To identify which of 11 crystals that contain oxygen reaches a band gap of 1.8 eV within 0.2 eV, the band gap is calculated candidate by candidate with LDA as implemented in GPAW 26.7.0. Prior to these calculations, the structures were relaxed with PBE.

The following table gives the mean atomic mass of every candidate, which is known in advance.

| candidate | mean atomic mass (u) |
|---|---|
| SnO2 (Pa-3) | 50.2 |
| SiO2 (Fd-3m) | 20.0 |
| WMoTeO9 (P3m1) | 45.9 |
| ZrTiPb2O6 (Fm-3m) | 64.9 |
| Mg2HfTiO6 (P4mm) | 37.1 |
| MgGaInO4 (R3m) | 39.0 |
| TiGeO4 (F-43m) | 30.7 |
| Na2Bi2SeO3 (Imm2) | 73.9 |
| HfNb2O6 (C222) | 51.1 |
| ZnCdO2 (P3m1) | 52.4 |
| Sr2ScTaO6 (Pmm2) | 49.7 |

In earlier results for crystals that contain oxygen, crystals with a higher mean atomic mass were mostly found to have a smaller band gap, and this was taken into account in choosing the next candidate.

The first crystal examined is TiGeO4, and its band gap is 4.1 eV. This result is too high, so a crystal with a higher mean atomic mass is taken next: ZnCdO2, with a mean atomic mass of 52.4 u. It gives 0.0 eV. A straight line through the last two results places the target at a mean atomic mass of about 42.9 u. Of the remaining candidates, WMoTeO9 comes nearest (45.9 u) and gives 1.2 eV. From a straight line through the last two points, the target is expected near a mean atomic mass of 42.6 u. Among those remaining, MgGaInO4 (39.0 u) is nearest, and its calculation gives 1.8 eV. The target of 1.8 eV is reached within the tolerance, and the search was completed after four runs with this crystal.